Wanted is the strain along [001] under uniaxial stress at which the volume per atom of Ba2SrIrO6 (Fm-3m) comes to 15.201 Å³, give or take 0.010 Å³. The answer comes from calculations with PBEsol in VASP. Runs are possible only at -3, -2, -1 and 0 %.

At 0 %, the first calculation gives 15.449 Å³. So far the value is too high. It is known that stretching a crystal usually gives it more volume. This points to -1 % as the next setting. The result is 15.401 Å³.

The value moved the right way but is still short of the target. Going on to -2 % gives 15.299 Å³. Joined by a straight line, the last two runs reach the target at about -3.0 %. So the next run is at -3 %, the nearest setting available. It gives 15.197 Å³. This is within the tolerance. The search ends.